**Matching a required formation energy within crystals that contain phosphorus**

We calculate the formation energy of 12 crystals that contain phosphorus one by one with r2SCAN+SOC in the unnamed code until one lands within 0.0400 eV/atom of -0.3769 eV/atom.

The table below lists the mean nearest-neighbour distance of each candidate from earlier calculations.

```
candidate      structure  mean nearest-neighbour distance (Å)
Ga3SbAsP            P3m1                               2.4391
Zn3In3As2PTe3         Cm                               2.5033
GaAlP2              P3m1                               2.3644
AlGa3Bi3P           Pmm2                               2.6266
TaNbP2            P4/mmm                               2.5245
Na2Ag7P3            C2/m                               2.4474
W2P3               P-6m2                               2.3272
Lu2BiP            P4/nmm                               2.7190
ThP2              P4/nmm                               2.8666
Hf2Pb2P3Cl3        P-6m2                               2.7112
Ti2Pb2P3Cl3        P-6m2                               2.6334
Zr2Pb2P3Cl3        P-6m2                               2.7004
```

Within crystals that contain phosphorus, a larger mean nearest-neighbour distance mostly means a lower formation energy, as earlier results show. This trend steers the selection.

Starting with GaAlP2, we obtain -0.6271 eV/atom. To raise the value, we pick a crystal with a smaller mean nearest-neighbour distance, W2P3 at 2.3272 Å. It gives -0.3805 eV/atom. This crystal satisfies the target of -0.3769 eV/atom within the tolerance, and the search closes after two runs.